Task: find the share of Zr replaced by Ti at which ZrC (rock salt) has a bulk modulus of 237.4 GPa ± 0.6 GPa, using PBEsol in VASP. The available settings are 0, 25, 50, 75 and 100 %, and no others.

The run at 50 % comes first and returns 242.9 GPa.
Too high. With a single point the direction is unknown, so we try 75 %, which gives 252.0 GPa.
A straight line through the last two runs reaches the target near 35 %. The nearest available setting is 25 %, which gives 238.5 GPa.
The value moved toward the target without reaching it. Going further, to 0 %, gives 237.0 GPa.
The result is close enough to 237.4 GPa, and the search ends here.